The task here is to find, among 11 point defects in crystals that contain cobalt, a crystal whose substitution energy is 2.54 eV within 0.10 eV. Each candidate is calculated in turn with r2SCAN in the unnamed plane-wave code. Earlier calculations provide the change in volume per atom of every candidate. These values are collected in the following table.

```
candidate   crystal structure                      defect  change in volume (%)
Co2CuS4                spinel  Ag-doped, cell of 28 atoms                  2.32
CoNi3Si4                   R3  Ga-doped, cell of 32 atoms                  0.63
Al3Co                  P4/mmm  Zn-doped, cell of 32 atoms                  1.13
CoNiSi2                Pmc2_1  Ga-doped, cell of 32 atoms                  0.56
AlCo2Si2                P-3m1  Fe-doped, cell of 45 atoms                  0.08
CoNi3Si8                 Cmmm  Ag-doped, cell of 24 atoms                  4.72
CoNiPt2Si4                 Pm  Cu-doped, cell of 32 atoms                  0.65
CoSi2                fluorite  Ge-doped, cell of 24 atoms                  3.68
Co2NiS4              I4_1/amd  Pb-doped, cell of 28 atoms                  6.11
Co3NiSi4                   R3  Pt-doped, cell of 32 atoms                  1.99
TiCoSi                  P-62m  Ni-doped, cell of 27 atoms                  0.19
```

Among point defects in crystals that contain cobalt, a larger change in volume per atom mostly goes with a higher substitution energy, as earlier results show. This tells us which candidates to try first.

For Ga-doped CoNi3Si4, the first candidate, the calculation yields -0.23 eV. Since the value is too low, we choose Ag-doped CoNi3Si8, which has a larger change in volume per atom of 4.72 %. The calculation yields 3.97 eV. The linear estimate from the last two results is a change in volume per atom of about 3.33 %. Among the remaining crystals, Ge-doped CoSi2, with 3.68 %, is nearest, and its value is 2.57 eV. This value lies within the tolerance of the target, so this crystal is the one we were looking for.